Using CP2K 2026.2 with PBE, we search for the biaxial strain in the (100) plane that gives Ti2AlGa (Cmmm) a density of 4.89 g/cm³, accepting any result within 0.01 g/cm³ of this value. Within the present set of calculations, the setting can take only the values -1.5, -0.75, 0, +0.75 and +1.5 %, and values in between are not accessible.

The first run, at 0 %, gives 4.99 g/cm³. As the current result is too high and stretching a crystal usually lowers its density, the search continues on the side this indicates, with +0.75 %. That run gives 4.94 g/cm³.

A linear estimate based on the two latest runs puts the target near +1.50 %. Running at +1.5 %, the nearest available setting, we obtain 4.89 g/cm³. With this value inside the tolerance, the search is complete after three runs.